Finding the share of Mo replaced by V that sets the mean nearest-neighbour distance of Mo (bcc)

Goal: find the share of Mo replaced by V that gives Mo (bcc) a mean nearest-neighbour distance of 2.726 Å, to within 0.007 Å. Each run is an rSCAN calculation in VASP. The search is limited to 0, 25, 50, 75 and 100 %. Runs at other settings are not possible.

Starting at 100 % yields 2.580 Å. After a first run at the end of the range that came out too low, only one direction is left. 50 % gives 2.647 Å. Still short of the target. We go on to 0 %, which gives 2.729 Å. This lies within the tolerance of the target. The search took three runs. Exactly 2.726 Å would need about 1.8 %, by interpolation between runs.